At which strain along [010] under uniaxial stress does the density of AlGaIn2S5O (Cm) come to 4.442 g/cm³, to within 0.004 g/cm³? This is answered here by PBEsol calculations using VASP. Runs are limited to the following settings: -3.6, -2.4, -1.2 and 0 %.

The first run, at 0 %, gives 4.414 g/cm³. Because stretching a crystal usually lowers its density, a value that is too low indicates on which side the search should continue. Accordingly, −2.4 % is tried next, and 4.470 g/cm³ is obtained. A linear estimate from the last two results places the target near −1.2 %. The closest setting available is −1.2 %, which yields 4.441 g/cm³. The target of 4.442 g/cm³ is thus reached within the tolerance, and the search ends here.